So for Hf3Se2S4 (single layer), we're looking for the strain along the line at right angles to a shortest lattice vector under uniaxial stress where the mean nearest-neighbour distance comes out at 2.5782 Å, within 0.0004 Å. The runs are SevenNet-0, done in SevenNet 0.13.0. We can't pick any setting we like. We can run at -1, -0.5, 0, +0.5 and +1 %, and only there.

At -1 %, the result is 2.5699 Å. That's our starting point.

Our value is too low. Because stretching a crystal usually moves its atoms apart, the next step is -0.5 %. It gives 2.5718 Å.

The straight line through the last two results reaches the target near +1.18 %. So next is +1 %, the closest we have. That gives 2.5780 Å.

That is inside the tolerance. We end the search after three runs.